Finding a crystal with the wanted ionisation energy among films that contain cadmium

Among 13 films that contain cadmium, we want one whose ionisation energy comes to 5.496 eV, within 0.050 eV. Calculations run one candidate at a time with PBEsol in VASP 6.6.1. We already have the band gap for all candidates from earlier calculations. Here they are:

| candidate | crystal structure | film | band gap (eV) |
|---|---|---|---|
| Cd2P3I(001) | C2/c | 3.7 Å | 1.2 |
| CdSnP2(11-20) | R3m | 4.2 Å | 1.3 |
| Cd3Br4F2(100) | I4/mmm | 15.8 Å | 1.8 |
| Cd4HgTe5(11-20) | R3m | 4.6 Å | 1.8 |
| SrCaCd4Sb4(010) | C2/m | 7.0 Å | 0.4 |
| ZnCd4Te5(11-20) | R3m | 6.8 Å | 1.6 |
| Mg4CdO5(010) | Immm | 4.4 Å | 2.2 |
| CdSiTeC(11-20) | P3m1 | 7.7 Å | 0.4 |
| Mg3Zn2CdTe6(10-10) | P31m | 6.7 Å | 2.3 |
| CdSe(110) | rock salt | 4.0 Å | 0.8 |
| AlCdAsSe(11-20) | R3m | 8.2 Å | 1.7 |
| Cd4TeSeS2(010) | Cm | 4.3 Å | 2.3 |
| ZnCdAsI(11-20) | R3m | 6.6 Å | 1.6 |

For films that contain cadmium, earlier calculations suggest that the band gap and the ionisation energy tend to rise together: a larger band gap mostly means a higher ionisation energy. That guides which candidate to try. To start, we calculate CdSe(110) and get 5.160 eV. Below the target. Cd2P3I(001) has a larger band gap, 1.2 eV, and gives 4.911 eV. The result for Cd2P3I(001) moved away from the target, against the rule of thumb, so the band gap is clearly not all that counts. We carry on with the search. Since the value is too low, a crystal with a larger band gap is chosen next. This is Cd3Br4F2(100), with 1.8 eV, and it gives 7.061 eV. A straight line through the last two results puts the target at a band gap of about 1.4 eV. Of the candidates left, CdSnP2(11-20) comes nearest (1.3 eV), and it gives 5.517 eV. This crystal meets the requirement, which finishes the search after four runs.